Objective: the biaxial strain in the (110) plane at which AlBN2 (P-4m2) has a maximum zone-centre phonon frequency without LO shift of 936 cm⁻¹, to within 2 cm⁻¹. Method: PBEsol as implemented in VASP. Calculations are available only at the following settings: -1, 0, +1 and +2 %.

An initial run at +2 % gives 923 cm⁻¹. With the first result, obtained at the end of the range, lying below the target, the remaining candidates all lie on one side. 0 % follows and yields 940 cm⁻¹.

The target lies between the results at 0 % and +2 %. So the next run is at +1 %, between them. It gives 931 cm⁻¹. No setting meets the tolerance. The target of 936 cm⁻¹ lies between the results for 0 % and +1 %, which are neighbouring settings, but neither result is close enough. The closest is 0 %, at 940 cm⁻¹. Linear interpolation between the two places the target at about +0.4 %.